The strain along [11-20] under uniaxial stress at which the volume per atom of LiGaO2 (R-3m) attains 8.975 Å³, to within 0.009 Å³, is to be determined. For this purpose, calculations are carried out with PBEsol using VASP 6.6.1. The settings open to calculation are restricted to -1.2, 0, +1.2 and +2.4 %.

A first calculation is made at -1.2 %, giving 8.799 Å³.

Because the current result is too low and stretching a crystal usually gives it more volume, the search proceeds to +1.2 %. The value found there is 8.914 Å³.

A linear estimate from the last two runs places the target at about +2.5 %. The run is therefore made at +2.4 %, the nearest available setting, and yields 8.974 Å³.

With this result the target of 8.975 Å³ is reached within the tolerance, and the search is ended.